Finding the share of S replaced by Se that gives SiS2 (I-42d) its target band gap

Goal: find the share of S replaced by Se at which the band gap of SiS2 (I-42d) reaches 2.496 eV, within 0.020 eV. We run PBE calculations in GPAW. We can run the calculations only at 0, 25, 50, 75 and 100 %.

We start at 0 % and get 3.243 eV. The value from the first run, at an end of the range, is too high. The search therefore continues on the remaining side with 50 %, and the result is 2.490 eV. This meets the target of 2.496 eV, so no further runs are needed.